**Target in-plane stress for MnCuO2 (P-1): a scan over biaxial strain in the (001) plane**

This search looks for the biaxial strain in the (001) plane that brings the in-plane stress of MnCuO2 (P-1) to -2.1 GPa. A deviation of up to 0.4 GPa is accepted. All runs use PBEsol in VASP 6.6.1. Only the settings -2, -1, +1 and +2 % were available for the runs.

At +1 %, the calculation yields 1.7 GPa.

The result so far is too high. It is known that more stretching needs more tensile stress. The next run therefore uses -1 %. It gives -1.9 GPa.

The result is within the tolerance. No further runs are needed.